The volume per atom of ZrHfO4 (P-4m2) should reach 11.90 Å³ within 0.03 Å³. The biaxial strain in the (001) plane is varied to find the point. Method: RPBE, program: VASP. The choice is limited to -1, 0, +1 and +2 %. Runs at other settings are not possible.

Starting point: 0 %. Result: 11.72 Å³. Stretching a crystal usually gives it more volume. The value so far is too low. So +2 % is tried next. It gives 12.11 Å³.

Drawing a straight line through the two latest runs points to about +0.9 %. So the next run is at +1 %, which gives 11.91 Å³. This is close enough. The search is complete after three runs.